Among 12 sheets that contain platinum, I looked for an ionisation energy of 6.48 eV to within 0.03 eV, calculating one candidate at a time with r2SCAN+D3(BJ) in VASP 6.6.1.

Earlier calculations already give the band gap of each candidate, and I have collected them in the table below.

| candidate | form | band gap (eV) |
|---|---|---|
| PtSe2 | 2 layers | 0.645 |
| Pt2SnSe4S2 | 2 layers | 1.479 |
| HfPt2S6 | single layer | 1.794 |
| PtO2 | single layer | 2.032 |
| HfPtS4 | single layer | 1.128 |
| PdPt3S8 | single layer | 1.438 |
| Pt2Se3S | single layer | 1.647 |
| Pt2Sn3S10 | 2 layers | 1.729 |
| PtSnS4 | 2 layers | 1.259 |
| ZrPtSn2Se8 | 2 layers | 0.664 |
| PtSeS | 4 layers | 0.544 |
| PtSn2S6 | single layer | 1.740 |

Earlier results offer a useful hint for sheets that contain platinum. Those with a larger band gap mostly also have a higher ionisation energy, so I chose with that in mind.

I started with PtSeS, which gives 5.76 eV. Since the value is too low, I chose PtSnS4, with a band gap of 1.259 eV, which is larger. The result is 6.32 eV. Drawing a straight line through the last two results, I expect the target near a band gap of 1.463 eV. The closest candidate left is Pt2SnSe4S2, at 1.479 eV, which gives 6.01 eV. The result for Pt2SnSe4S2 moved away from the target, against the rule of thumb, so the band gap is not all that counts. I carried on with the search. Since the value is too low, I chose PtO2, with a band gap of 2.032 eV, which is larger. The result is 7.33 eV. Fitting a straight line to the last two results suggests a band gap of about 1.676 eV. The nearest remaining candidate, Pt2Se3S with 1.647 eV, gives 6.06 eV. A linear estimate points to a band gap of roughly 1.774 eV. Among the remaining crystals, HfPt2S6 is closest at 1.794 eV, and its result is 6.46 eV. That value is what I was looking for, so the search ends with this crystal.